At which share of O replaced by S does the maximum zone-centre vibration frequency of HfTi3O8 (Cmmm) come to 728 cm⁻¹, within 10 cm⁻¹? This is answered with calculations in VASP, using PBE. The available settings are limited to 0, 25, 50, 87.5 and 100 %.

The search starts at 50 %. The result is 664 cm⁻¹.

The value so far is too low. The direction of change is not yet known. A run at 0 % is made to find it. It gives 774 cm⁻¹.

Drawing a straight line through the last two results gives about 21 % for the target. The nearest setting available is 25 %. It yields 701 cm⁻¹.

Settings 0 % and 25 % sit next to each other in the range. Their results bracket the target of 728 cm⁻¹. Yet both are outside the tolerance. We report 25 % as the closest, with 701 cm⁻¹. A linear estimate between them gives about 16 %.